The task is to find, among 9 crystals of space group F-43m, a crystal whose formation energy is -0.336 eV/atom to within 0.030 eV/atom. Each candidate is calculated in turn with PBE, using GPAW. To guide the choice, the table below lists the mean atomic mass of each candidate, which is already known.

| candidate | mean atomic mass (u) |
|---|---|
| Li2CuGe | 37.5 |
| HfSi4GeN8 | 34.0 |
| TiAl4W | 56.6 |
| Al5AuS8 | 42.0 |
| ZrVMnOs | 96.8 |
| TiSi4GeN8 | 24.6 |
| ZrSi4GeN8 | 27.7 |
| HfNi5 | 78.7 |
| K2MgZrO4 | 32.2 |

For crystals of space group F-43m, earlier results suggest that a higher mean atomic mass mostly goes with a higher formation energy. This trend helps us decide which candidate to try next. We begin the search with K2MgZrO4, obtaining a formation energy of -2.310 eV/atom. The result lies below the target. Following the rule of thumb, we pick a crystal whose mean atomic mass is higher, namely HfNi5 (78.7 u), and obtain -0.343 eV/atom. With this result the search is over, because this crystal is the one being sought.